I searched for the strain along [100] under uniaxial stress that gives Nb2WMo2 (I4/mmm) a volume per atom of 16.544 Å³, accepting a deviation of 0.020 Å³. All runs used PBE with VASP. Runs are possible at -4.5, -3, -1.5 and 0 % and at no other settings.

At -4.5 %, the calculation gives 16.316 Å³. At this point the result is too low. It is known that stretching a crystal usually gives it more volume, so the search moves to -1.5 %. This gives 16.549 Å³. This agrees with 16.544 Å³ within the tolerance, so no further runs are needed.